# The maximum zone-centre phonon frequency without LO shift of TiC (rock salt) as a function of the pressure

Using the unnamed code with PBEsol, runs at several settings were made to find the pressure at which the maximum zone-centre phonon frequency without LO shift of TiC (rock salt) is 552 cm⁻¹, within 2 cm⁻¹. Only the settings 0, 3, 6 and 9 GPa were available for the runs.

A first run was made at 0 GPa and gave 540 cm⁻¹. A value below the target was obtained in the first run, which used a setting at one end of the range. The search is therefore continued on the one remaining side, with 3 GPa. The result is 551 cm⁻¹. That is within the tolerance, so this run concluded the search.